The aim was to find the pressure at which the density of ZrTiSi2 (Pmm2) reached 4.95 g/cm³, within 0.03 g/cm³. This was determined by calculations with PET-MAD-S 1.6 in UPET. Only the settings 0, 3, 6 and 9 GPa were open to calculation.

A first calculation at 0 GPa yielded 4.88 g/cm³.

The value so far was too low. Since pressure raises the density, the next run used 3 GPa, which gave 5.01 g/cm³.

No setting met the tolerance. The target of 4.95 g/cm³ fell between the results for the neighbouring settings 0 GPa and 3 GPa, yet both missed it. 3 GPa came closest, at 5.01 g/cm³. Linear interpolation between the two placed the target at about 1.6 GPa.